To find a crystal with a density of 8.4 g/cm³ (tolerance 0.2 g/cm³) among 14 crystals that contain nitrogen, we calculated candidates individually with PBEsol in VASP 6.6.1. For every candidate, the mean atomic mass is available beforehand, as listed below.

```
candidate             mean atomic mass (u)
HfZnN2 (R-3m)                        67.97
InBN2 (I-42d)                        38.41
Zr3Ge3N8 (P-6)                       43.12
Zr2HfSi3N8 (P1)                      39.80
Li4GeSn3N4O4 (P1)                    36.03
Zr4VN5 (R-3m)                        48.59
HfNbN2 (Imma)                        74.85
HfTi2CrN4 (Cmmm)                     47.78
YSc4Al3N8 (Pm)                       28.86
Ga3PN2 (Imm2)                        44.69
Hf2TiNb2C2N3 (Imm2)                  65.67
Cu2IN (C2)                           67.00
RuN (zinc blende)                    57.54
Y2Sc4Al3InN10 (C2/m)                 34.67
```

Among crystals that contain nitrogen, a higher mean atomic mass has mostly gone with a higher density in earlier results. The search was guided by this relation.

1. With Hf2TiNb2C2N3 as the first candidate, the density is 10.0 g/cm³.
2. Being too high, the value calls for a lower mean atomic mass. For RuN, with 57.54 u, the result is 8.4 g/cm³.

Accordingly, this is the crystal being sought, found after two runs.